Among 12 crystals that contain germanium, we seek one whose minimum direct gap equals 5.66 eV within 0.20 eV. The minimum direct gap is computed with G0W0@PBEsol in VASP, for a single candidate per run. The calculations used structures that had first been relaxed with PBE. Before the search, the mean atomic mass of each candidate is available. The values are these:

| candidate | structure | mean atomic mass (u) |
|---|---|---|
| TiGeO3 | P4mm | 34 |
| Mg2SiGeO6 | R3 | 25 |
| Si11Ge | Cm | 32 |
| Ti2GeO6 | C222 | 29 |
| SiGe | R-3m | 50 |
| GeC | wurtzite | 42 |
| Si5Ge | P3m1 | 36 |
| Si3Ge | R3m | 39 |
| SiGe | Cm | 50 |
| GeO2 | P3_221 | 35 |
| SiGe2 | C2/m | 58 |
| Mg2ZrGeO6 | R3 | 31 |

Earlier results for crystals that contain germanium show that those with a higher mean atomic mass mostly have a smaller minimum direct gap. This guides the choice of the next candidate.

1. For SiGe (Cm), the first candidate, the minimum direct gap is 1.44 eV.
2. We are below the target and go to a lower mean atomic mass: the calculation for Si11Ge, with a mean atomic mass of 32 u, yields 1.53 eV.
3. The result is below the target. We therefore choose a candidate with a lower mean atomic mass, namely Mg2SiGeO6 (25 u), and obtain 6.98 eV.
4. Joining the two latest results by a straight line, we expect the target near a mean atomic mass of 27 u. We take Ti2GeO6, whose mean atomic mass of 29 u is nearest, and obtain 6.20 eV.
5. The last two results, on a straight line, point to a mean atomic mass of roughly 32 u. Among those left, Mg2ZrGeO6 is closest (31 u). Result: 5.82 eV.

That meets the target of 5.66 eV, so the search stops with this crystal.